Using LDA in GPAW 26.7.0, we calculate the band gap of one candidate at a time, looking among 12 crystals of space group C2 for one that gives 2.42 eV within 0.20 eV. Before these calculations, the crystal structures had been relaxed with a different method, PBEsol.

Before starting, it helps to list what we already know: the mean atomic mass of every candidate.

```
candidate      mean atomic mass (u)
Si3GeO8                       23.74
AlGaIn2Te2Se2                 92.44
Nb2ZnCdSe7                    83.31
Si3PbO8                       34.95
GeSnO4                        42.56
Ba4Si5Ge3                     75.64
ScInSi2O7                     29.81
Li2Ga2TeS3                    47.14
Ba4Si7Ge                      68.21
Si3SnO8                       27.58
HfTi2O6                       41.14
TaNb3Sb4                     118.34
```

When we look at earlier results for crystals of space group C2, a higher mean atomic mass tends to go with a smaller band gap. That gives us a sensible way to choose.

We start with Ba4Si7Ge. The calculation gives 0.00 eV.

We are below the target, so we go to Si3SnO8, whose mean atomic mass of 27.58 u is lower. This gives 3.42 eV.

A linear estimate from the last two results suggests a mean atomic mass of about 39.46 u. Among the crystals still left, HfTi2O6 is nearest, at 41.14 u. Its result is 3.77 eV.

The result for HfTi2O6 moved away from the target, against the rule of thumb. So the mean atomic mass is not all that counts, and we go on with the search. To bring the value down toward the target, we try Li2Ga2TeS3, with a higher mean atomic mass of 47.14 u. The result is 2.40 eV.

This lies within the tolerance, so the search ends with this crystal.